The question is at which biaxial strain in the (0001) plane the band gap of GaSe (P-6m2) reaches 2.42 eV, within 0.02 eV. Calculations with PBE0 in PySCF 2.15.1 provide the answer. All calculations start from geometries that had been relaxed with PBE+D3(BJ). Calculations are available only at -2.25, -1.5, -0.75 and 0 %, so the search is confined to these settings.

The value obtained at -1.5 %, the starting point, is 2.59 eV. This is too high, and a single run does not show in which direction to move, so a second calculation is made at -0.75 %. It gives 2.41 eV. That result falls within the tolerance, which brought the search to an end. The runs suggest, on interpolation, that exactly 2.42 eV is reached at about -0.792 %.